Among 12 point defects in crystals that contain zinc, one is sought whose defect formation energy equals 0.719 eV within 0.100 eV. Each candidate is calculated in turn with PET-MAD-S 1.6+D3(BJ) in UPET.

The following table summarizes the maximum shift of a host atom of the candidates, as obtained in earlier calculations.

| candidate | crystal structure | defect | max. shift of a host atom (Å) |
|---|---|---|---|
| ZnS | R3m | S-on-Zn antisite (site 5 of 5), cell of 30 atoms | 0.319 |
| Zn2BeTeS2 | Imm2 | Te vacancy, cell of 29 atoms | 0.761 |
| ZnPbTeSe | R3m | Se vacancy, cell of 27 atoms | 1.404 |
| ZnSnSe2 | R3m | Sn-on-Se antisite (next to 3 Sn), cell of 28 atoms | 0.162 |
| TiZn | CsCl type | Zn-on-Ti antisite, cell of 32 atoms | 0.050 |
| ZnCdTe2 | Cm | Cu interstitial, cell of 33 atoms | 0.125 |
| ZnCdSeS | P3m1 | S vacancy, cell of 35 atoms | 0.928 |
| Zn2SiGeAs4 | I-4 | Zn vacancy (site 1 of 2), cell of 39 atoms | 0.239 |
| ZnHg4Te5 | R3m | Hg vacancy (site 3 of 4), cell of 29 atoms | 0.340 |
| NaScZn4As4 | P2/m | Zn-on-As antisite (next to 1 Na, 2 Sc and 4 Zn), cell of 30 atoms | 0.121 |
| ZnCd2HgTe4 | P3m1 | Hg-on-Cd antisite (site 2 of 2), cell of 32 atoms | 0.027 |
| Mg2Zn3S5 | R3m | Zn-on-Mg antisite (site 2 of 2), cell of 30 atoms | 0.080 |

Among point defects in crystals that contain zinc, a larger maximum shift of a host atom has mostly gone with a higher defect formation energy in earlier results, and the search makes use of this. Starting with the Zn vacancy in Zn2SiGeAs4, the search obtains a defect formation energy of 2.034 eV. Since the result is above the target, a crystal with a smaller maximum shift of a host atom is chosen next. This is the Hg-on-Cd antisite in ZnCd2HgTe4, whose maximum shift of a host atom is 0.027 Å, and its result is 0.719 eV. That result is within the tolerance, so this is the crystal that was sought.